Sought is the share of Ga replaced by In that brings the band gap of Ga2TeS2 (I4_1md) to 2.601 eV, to within 0.030 eV, as calculated with HSE06 in the unnamed plane-wave code. The crystal structures were relaxed beforehand with another method, r2SCAN. Runs can be done only at 0, 25, 50, 75 and 100 %.

A first calculation at 75 % yields 2.511 eV. The result lies below the target. To find the direction, a second run is made at 50 %: 2.581 eV. This is within the tolerance, so the search ends here.